We look for an effective electron mass of 0.208 mₑ, to within 0.020 mₑ, among 15 crystals that contain gallium, calculating the candidates one by one with PBE+D3(BJ) in VASP 6.6.1. The table below gives the minimum direct gap for each candidate, as obtained in earlier calculations.

| candidate | minimum direct gap (eV) |
|---|---|
| GaIn3O6 (R3) | 1.4 |
| Ga5InTe6 (Cm) | 0.7 |
| AlGa4In3S8 (P3m1) | 1.2 |
| AlGa2B3N6 (P-6) | 2.6 |
| Ga3P3H2 (R3m) | 1.5 |
| Ga4Te2SeS (Pm) | 0.6 |
| GaInS2 (P6_3mc) | 1.0 |
| Ga2CdSiO6 (P-3m1) | 0.4 |
| Ga3InSeS3 (P3m1) | 1.1 |
| GaInSe2 (R3m) | 0.3 |
| Ga5In3Se8 (Cm) | 0.5 |
| AlGaO3 (R3c) | 3.9 |
| Ga3InTeSe3 (P3m1) | 0.3 |
| AlGaB2N4 (Pmm2) | 2.8 |
| Ga8Te2Se5S (Pm) | 0.6 |

Earlier results for crystals that contain gallium show that those with a larger minimum direct gap mostly have a larger effective electron mass, and we use this to guide the choice.

Our first choice is Ga5InTe6. Its effective electron mass is 0.151 mₑ.

That is too low, so next comes a crystal with a larger minimum direct gap: AlGa4In3S8, whose minimum direct gap is 1.2 eV. It gives 0.200 mₑ.

This crystal meets the target of 0.208 mₑ within the tolerance, which ends the search after two runs.